For TiNb4CN4 (R3m), the pressure that brings the lattice parameter c to 38.0717 Å within 0.0200 Å was sought through calculations with PBE in the unnamed plane-wave code. Calculations can be performed only at the following settings: 0, 2.5, 5 and 7.5 GPa.

At 2.5 GPa, the first calculation yielded 38.2762 Å.
Because pressure usually shortens the lattice parameters, a value that is too high indicates on which side the next setting should lie. Accordingly, 5 GPa was tried, with a result of 38.1687 Å.
According to a straight line through the two latest results, the target lies at about 7.3 GPa. At 7.5 GPa, the nearest possible setting, 38.0706 Å was obtained.
As this falls within the tolerance, no further settings were examined.